**A target formation energy among crystals that contain cadmium**

Which of 8 crystals that contain cadmium has a formation energy of -1.131 eV/atom, within 0.070 eV/atom? The formation energy is calculated with vdW-DF in SIESTA, one candidate at a time. Before any calculation, the mean atomic mass of every candidate is at hand:

| candidate | structure | mean atomic mass (u) |
|---|---|---|
| TaCdO3 | cubic perovskite | 68.27 |
| ZrCdSeC | P3m1 | 73.65 |
| Mg6ZnCdO8 | C2/m | 28.23 |
| MgCdSeS | P3m1 | 61.94 |
| CdHgSeS | P3m1 | 106.01 |
| CdGe2Br6 | P-3m1 | 81.90 |
| Mg2ZnCdO4 | R3m | 36.30 |
| ZnCdSeS | P3m1 | 72.21 |

Earlier results for crystals that contain cadmium show a pattern. Those with a higher mean atomic mass mostly have a higher formation energy. That helps steer the search.

The first calculation is for Mg6ZnCdO8. It yields -2.554 eV/atom. This is below the target. A candidate with a higher mean atomic mass should help, and TaCdO3 has one, at 68.27 u. Its result is -2.317 eV/atom. That is too low, so the next candidate should have a higher mean atomic mass. The choice is CdHgSeS, whose mean atomic mass is 106.01 u. It gives -0.563 eV/atom. That is too high, so the next candidate should have a lower mean atomic mass. The choice is CdGe2Br6, whose mean atomic mass is 81.90 u. It gives -1.140 eV/atom. That makes this crystal the answer. It took four runs to find it.